To find where the minimum direct gap of AlGaIn2O6 (R3) comes to 4.490 eV, within 0.020 eV, we vary the biaxial strain in the (0001) plane and calculate each setting with GLLB-SC in GPAW. The structures come from an earlier relaxation with PBEsol. Only the settings -2, -1, 0, +1 and +2 % are available for calculation.

The search opens at +2 % with a result of 4.032 eV.

The search starts at an extreme setting, and the value there is too low. That leaves only one direction to go. Setting 0 % comes next and yields 4.308 eV.

A linear estimate from the last two results points to about -1.3 %. We run the closest setting, -1 %, and get 4.415 eV.

A straight line through the last two runs reaches the target at about -1.7 %. The nearest available setting is -2 %, and it gives 4.496 eV.

This result lies close enough to the target of 4.490 eV, and the search ends after four runs.